# Lattice parameter b of Ni3AgSn2Sb (Cm) as a function of pressure

The goal is the pressure at which Ni3AgSn2Sb (Cm) has a lattice parameter b of 4.0993 Å, to within 0.0070 Å. Runs use SevenNet-l3i5 in SevenNet 0.13.0. Only the settings 0, 4, 8, 12 and 16 GPa are available for runs.

At 0 GPa, the calculation gives 4.2190 Å.

The value so far is too high. Since pressure usually shortens the lattice parameters, the next setting is 4 GPa, which gives 4.1699 Å.

A straight line through the last two runs reaches the target at about 9.8 GPa. The nearest available setting is 8 GPa, which gives 4.1309 Å.

From a linear estimate the target lies at about 11.2 GPa. Running at the nearest setting, 12 GPa, yields 4.0997 Å.

This is within the tolerance, so the search ends.